A crystal with the wanted minimum direct gap among crystals that contain nitrogen

Which of 14 crystals that contain nitrogen has a minimum direct gap of 3.416 eV, within 0.100 eV? We calculate the minimum direct gap for one candidate at a time, with revPBE in FLEUR. All calculations use structures relaxed with PBE.

For guidance, the table gives the mean atomic mass of every candidate, already known.

| candidate | mean atomic mass (u) |
|---|---|
| Sc2GaN3 (Immm) | 34 |
| ScAlN2 (I4_1/amd) | 25 |
| Sc3InN4 (Cmmm) | 38 |
| Sc2AlN3 (Immm) | 26 |
| Sc5GaN6 (C2/m) | 32 |
| Si3N4 (Fd-3m) | 20 |
| ScAl3N4 (Pm-3m) | 23 |
| InB3N4 (P-43m) | 25 |
| Al2GaN3 (Cm) | 28 |
| AlN (wurtzite) | 20 |
| Si3N4 (P6_3/m) | 20 |
| ScGaN2 (Pmmn) | 36 |
| GaAlN2 (R3m) | 31 |
| Al2InN3 (Cm) | 35 |

Earlier results for crystals that contain nitrogen show that those with a higher mean atomic mass mostly have a smaller minimum direct gap. This guides the choice.

We start with Sc2AlN3. Its minimum direct gap comes out as 1.673 eV.

The value falls short, so we choose a lower mean atomic mass. Si3N4 (Fd-3m), with 20 u, gives 3.434 eV.

With the target, 3.416 eV, met, this is the crystal sought. The search ends after two runs.